# Crystals of space group C2/m: selecting by effective hole mass

The task is to find, among 13 crystals of space group C2/m, one with an effective hole mass of 2.1 mₑ, within 0.1 mₑ. Candidates are calculated one by one with r2SCAN in VASP 6.6.1. Earlier calculations give the band gap of each candidate:

| candidate | band gap (eV) |
|---|---|
| TiO2 | 3.191 |
| LiGaSiO4 | 4.370 |
| VGaO4 | 2.486 |
| Y6Sc4GaInN12 | 0.881 |
| La2Sc8AlInN12 | 0.993 |
| V2ZnO6 | 2.460 |
| TaGaO4 | 4.656 |
| CdPb4Te5 | 0.562 |
| HgN2 | 0.984 |
| Y2Ti2O7 | 4.356 |
| Hf2N2O | 2.417 |
| Na2CO3 | 4.908 |
| Sc4InN5 | 1.108 |

Among crystals of space group C2/m, earlier results link the two properties. When the band gap is larger, the effective hole mass is mostly larger. The choice follows this.

First candidate: TiO2, giving 3.8 mₑ. The last result is too high. So a crystal with a smaller band gap is next: HgN2, with 0.984 eV. It gives 0.5 mₑ. The last two results define a straight line. It meets the target near a band gap of 2.054 eV. Closest left: Hf2N2O, at 2.417 eV, giving 0.9 mₑ. The last result is too low. So a crystal with a larger band gap is next: VGaO4, with 2.486 eV. It gives 2.1 mₑ. The result is within the tolerance. The search ends with this crystal.